**Which of the crystals of space group Imm2 has the wanted Young's modulus**

The aim is to find, among 9 crystals of space group Imm2, one whose Young's modulus comes to 201.69 GPa, within 8.00 GPa. I ran PET-MAD-S 1.6 in UPET 0.3.1 for one candidate at a time.

Earlier calculations give the mean nearest-neighbour distance for all candidates. I list them below.

```json
[
  {"candidate": "AlIn2SbAs2", "mean nearest-neighbour distance (Å)": 2.602},
  {"candidate": "TaNbCN", "mean nearest-neighbour distance (Å)": 2.241},
  {"candidate": "Ga5As4P", "mean nearest-neighbour distance (Å)": 2.420},
  {"candidate": "Ti2Al2CN", "mean nearest-neighbour distance (Å)": 2.037},
  {"candidate": "Zn2BeS3", "mean nearest-neighbour distance (Å)": 2.185},
  {"candidate": "Ca2MgZnPd", "mean nearest-neighbour distance (Å)": 2.844},
  {"candidate": "Ti2NbWO8", "mean nearest-neighbour distance (Å)": 1.962},
  {"candidate": "HfTaW2Mo2", "mean nearest-neighbour distance (Å)": 2.782},
  {"candidate": "GeSn4C", "mean nearest-neighbour distance (Å)": 2.492}
]
```

The choice of candidates follows earlier results for crystals of space group Imm2: there, those whose mean nearest-neighbour distance is larger mostly have a Young's modulus that is lower.

1. I calculated TaNbCN first. The result was 392.08 GPa.
2. Since the result was too high, the next candidate needed a larger mean nearest-neighbour distance. I chose HfTaW2Mo2, with 2.782 Å, and got 207.06 GPa.

This crystal is the one I was looking for, so the search ends here.